## Tuning the density of Ag (fcc) by share of Ag replaced by Pd

Calculations with EAM in LAMMPS are used to find the share of Ag replaced by Pd that brings the density of Ag (fcc) to 11.7 g/cm³, within 0.1 g/cm³. Calculations can be done at 0, 25, 50, 75 and 100 % and at no other setting.

The first run, at 100 %, gives 12.0 g/cm³. A value that is too high at the outermost setting leaves a single direction open. The search therefore continues with 75 % and obtains 11.7 g/cm³. The result lies close enough to 11.7 g/cm³, so the search stops after two runs.